## Finding a suitable lattice parameter a among crystals with the spinel structure

The aim is to find, among 13 crystals with the spinel structure, a crystal whose lattice parameter a is 10.942 Å to within 0.100 Å. Candidates were calculated one after another using MACE-MPA-0 in MACE. The table below lists the mean atomic mass of each candidate, which is already known.

| candidate | mean atomic mass (u) |
|---|---|
| In2HgS4 | 79.8 |
| Ga2CuO4 | 38.1 |
| In2CuO4 | 51.0 |
| V2ZnSe4 | 69.0 |
| Na2WO4 | 42.0 |
| AlPt2O4 | 68.7 |
| Cr2NiSe4 | 68.4 |
| ZnCr2O4 | 33.3 |
| Cr2CdSe4 | 76.0 |
| Al2CuO4 | 25.9 |
| CaMn2Se4 | 66.5 |
| Mg2SiO4 | 20.1 |
| MgSc2O4 | 25.5 |

Among crystals with the spinel structure, a higher mean atomic mass has in earlier results mostly gone together with a larger lattice parameter a, and the search makes use of this.

The search begins with In2CuO4, which gives 9.041 Å. The value lies below the target. In2HgS4, whose mean atomic mass is higher at 79.8 u, is therefore calculated next and gives 11.030 Å. Since the value is within the tolerance, this crystal is identified as the one sought, and no further candidates need to be examined.